The task is to find, among 9 crystals of space group P3m1, one whose density of states near the Fermi level is 0.16 states/eV per atom, within 0.01 states/eV per atom. Candidates are calculated one after another with r2SCAN in the unnamed plane-wave code. These calculations start from structures that had already been relaxed with rVV10.

The mean atomic masses of all candidates are available beforehand and listed here:

\begin{tabular}{lr}
\hline
candidate & mean atomic mass (u) \\
\hline
AlBAsN & 32 \\
AlBAs2 & 47 \\
GaGe2SbTe5 & 108 \\
Si2GeSnC2 & 45 \\
AlBPN & 21 \\
GeSn4C3 & 73 \\
NbMoSe3S & 76 \\
MoSnTe4 & 121 \\
AlBSbN & 43 \\
\hline
\end{tabular}

Earlier results for crystals of space group P3m1 point to a trend. A higher mean atomic mass mostly comes with a higher density of states near the Fermi level, so we pick candidates accordingly.

1. The calculation for GaGe2SbTe5, our first candidate, gives a density of states near the Fermi level of 0.26 states/eV per atom.
2. That result is too high, so a crystal with a lower mean atomic mass comes next: NbMoSe3S, whose mean atomic mass is 76 u. It gives 0.46 states/eV per atom.
3. The rule of thumb fails for NbMoSe3S, whose result moved away from the target. The mean atomic mass alone does not settle it, so we keep going. To lower the result, we select AlBAsN, with a lower mean atomic mass of 32 u. Its value is 0.13 states/eV per atom.
4. From the last two results, a linear estimate places the target at a mean atomic mass of about 36 u. Among the candidates left, AlBSbN with 43 u is nearest. It gives 0.16 states/eV per atom.

That matches the target within the tolerance. This crystal is the one we were looking for.